Tuning the volume per atom of GaAs (zinc blende) by pressure

We run tblite 0.8.0 with GFN1-xTB at several values of the pressure until the volume per atom of GaAs (zinc blende) lies within 0.1 Å³ of 22.6 Å³. We restrict the calculations to the settings 0, 2, 4 and 8 GPa, since the setup admits no others.

We begin with a run at 0 GPa. It gives 24.1 Å³. So far the value is too high. We know that pressure lowers the volume per atom. The next run therefore uses 4 GPa and returns 22.6 Å³. The value falls within the tolerance. We stop the search.